Using PET-MAD-S 1.6 in UPET, the mean nearest-neighbour distance of Sr2HfTiO6 (I4/m) is calculated at several values of the biaxial strain in the (110) plane until it comes to 2.1230 Å, within 0.0010 Å. Possible runs are restricted to the settings 0, +0.8, +1.6 and +2.4 %.

We start at 0 % and obtain 2.1036 Å. So far the result is too low. From physics we know that stretching a crystal usually moves its atoms apart. Following that, the next run is at +1.6 %, which gives 2.1158 Å. A linear estimate through the two latest runs points to about +2.54 %. Taking the nearest setting, +2.4 %, we obtain 2.1227 Å. Since this lies within the tolerance, the setting is accepted and the search ends.